Calculations with revPBE, run in the unnamed plane-wave code, are used to find the volume per atom at which Sb (diamond) has a pressure of 1.5 GPa to within 0.3 GPa. The choice of setting is confined to 38.611, 40.366, 42.122, 43.876, 45.632 and 47.387 Å³.

Starting at 45.632 Å³ gives -1.1 GPa. Current value: too low. As a smaller volume means a higher pressure, the search turns to 40.366 Å³, which returns 2.8 GPa. Drawing a straight line through the last two results gives about 42.1 Å³, so the next run is at 42.122 Å³, the nearest setting. It gives 1.3 GPa. That meets the target of 1.5 GPa within the tolerance, and the search stops after three runs.

For reference, the runs are tabulated here in the sequence in which they were made.

```
volume per atom (Å³)  pressure (GPa)
45.632                          -1.1
40.366                           2.8
42.122                           1.3
```